Using SevenNet with SevenNet-l3i5, we vary the biaxial strain in the (001) plane for FeB (Pnma) until its density comes to 6.769 g/cm³, within 0.010 g/cm³. Only the settings -1.2, 0, +1.2 and +2.4 % can be computed, and the search is restricted to them.

A first run at 0 % yields 6.922 g/cm³.

The current result is too high, and stretching a crystal usually lowers its density. The search accordingly continues with +1.2 % and obtains 6.845 g/cm³.

From the last two runs, a linear estimate gives +2.4 %. At +2.4 %, the closest available setting, the result is 6.767 g/cm³.

With this, the target is met and the search is complete.

Table of runs to date, in the order performed:

\begin{tabular}{lr}
\hline
strain (\%) & density (g/cm³) \\
\hline
0 & 6.922 \\
1.2 & 6.845 \\
2.4 & 6.767 \\
\hline
\end{tabular}